The question is which pressure brings the maximum zone-centre phonon frequency without LO shift of Si5Ge (P3m1) to 554.4 cm⁻¹, within 1.0 cm⁻¹. Calculations with Tersoff in LAMMPS answer it. The set of possible settings is limited to 0, 1, 2, 3 and 4 GPa.

First setting: 2 GPa. Result: 540.7 cm⁻¹. The result lies below the target. With one point, the trend is unknown. The next run, at 4 GPa, gives 554.0 cm⁻¹. The result lies within the tolerance. No further runs are needed.